The question for this part of the work was at what biaxial strain in the (0001) plane the strain normal to the plane of CeYCo6B4 (P6/mmm) comes to -2.963 %, within 0.300 %. We answered it with r2SCAN calculations in the unnamed code. The set of settings we were able to run comprises -3, -1.5, +1.5 and +3 % and nothing else.

The search opened with a run at -1.5 %, which gave 1.485 %. The value obtained so far was too high, and since a crystal that is stretched in a plane usually gets thinner across it, the search moved to +3 %, which gave -2.874 %. That is close enough to the target of -2.963 %, and no further runs were needed.